Which of 9 crystals of space group Pmn2_1 has a minimum optical phonon frequency of 41 cm⁻¹, within 2 cm⁻¹? The minimum optical phonon frequency is calculated with r2SCAN in VASP 6.6.1, one candidate at a time.

Values of the mean nearest-neighbour distance from earlier calculations are given below for all candidates.

```
candidate  mean nearest-neighbour distance (Å)
Ga2SbAs                                  2.499
In2SbAs                                  2.692
Si3Ge                                    2.363
GaInAsP                                  2.429
Ga2AsCl                                  2.434
InBAsP                                   2.131
AlInAsP                                  2.430
Mg2TeSe                                  2.629
RuSbAs                                   2.528
```

Among crystals of space group Pmn2_1, a larger mean nearest-neighbour distance has mostly gone with a lower minimum optical phonon frequency in earlier results. The choice of candidates follows this.

The first candidate is GaInAsP. Its minimum optical phonon frequency comes out as 65 cm⁻¹.

A value above the target calls for a larger mean nearest-neighbour distance. The choice is RuSbAs, whose mean nearest-neighbour distance is 2.528 Å, and its result is 100 cm⁻¹.

RuSbAs does not follow the expected trend, since its result lies further from the target. The mean nearest-neighbour distance is not the only influence. The search is continued. To bring the value down, a candidate with a larger mean nearest-neighbour distance is taken: In2SbAs, at 2.692 Å. The result is 40 cm⁻¹.

This crystal fulfils the condition. The search ends after three runs.